Using rigid-ion Morse in LAMMPS, we searched for the biaxial strain in the (100) plane at which MgCoO2 (Cm) has a mean nearest-neighbour distance of 1.985 Å, within 0.001 Å. Only -1, -0.5, 0, +0.5 and +1 % are available as settings for the runs.

We started at -0.5 %. This gives 1.981 Å.
It is known that stretching a crystal usually moves its atoms apart. The result so far was too low, so the next setting was +0.5 %. This gave 1.985 Å.
The result is close enough to 1.985 Å, so no further runs were needed.